Task: find, among 12 films with (111) faces, a crystal whose surface energy is 1.704 J/m² (tolerance 0.090 J/m²). Method: PBEsol, program: Quantum ESPRESSO, one candidate per run.

Previous calculations provide the mean nearest-neighbour distance of all candidates. They are collected in the following table.

| candidate | crystal structure | film | mean nearest-neighbour distance (Å) |
|---|---|---|---|
| Fe(111) | fcc | 3.9 Å | 2.29 |
| Cu3Pt(111) | Cu3Au type | 10.6 Å | 2.57 |
| AlPt3(111) | Cu3Au type | 4.5 Å | 2.63 |
| Cu2O(111) | Pn-3m | 9.7 Å | 1.83 |
| Ge(111) | Pm-3m | 7.7 Å | 2.57 |
| Pd(111) | fcc | 4.5 Å | 2.74 |
| Rb2Se(111) | antifluorite | 9.2 Å | 3.44 |
| BaCl2(111) | fluorite | 16.7 Å | 3.12 |
| CuRu3(111) | Cu3Au type | 8.6 Å | 2.56 |
| MnNi3(111) | Cu3Au type | 6.1 Å | 2.45 |
| CrAu3(111) | Cu3Au type | 9.3 Å | 2.82 |
| Rb2SbBr6(111) | Fm-3m | 6.1 Å | 2.87 |

Within films with (111) faces, earlier results show that candidates with a larger mean nearest-neighbour distance mostly have a lower surface energy. The next candidate is chosen accordingly. The first candidate is CuRu3(111). Its surface energy comes out at 2.179 J/m². To lower the result, Pd(111) is taken next, with a larger mean nearest-neighbour distance of 2.74 Å. It gives 1.706 J/m². With 1.706 J/m², Pd(111) fulfils the condition after two runs.